### Matching a target band gap of SiGeO4 (P2_1/c) through adjustment of the strain along [001] under uniaxial stress

Calculations with PBE in GPAW are used to find the strain along [001] under uniaxial stress at which the band gap of SiGeO4 (P2_1/c) matches 2.61 eV, with a tolerance of 0.01 eV. Runs were possible at -1, 0, +1 and +2 % only, and the discussion below is confined to these settings.

The search begins at 0 %, where the result is 2.56 eV. This value is below the target, and a single run does not reveal in which direction the setting should change. A second calculation is therefore made at +1 %, giving 2.52 eV. Drawing a straight line through the two most recent results, the target would be met at approximately -1.2 %. The calculation is therefore made at -1 %, the nearest available setting, and gives 2.61 eV. This lies within the tolerance, and the search therefore ends after three runs.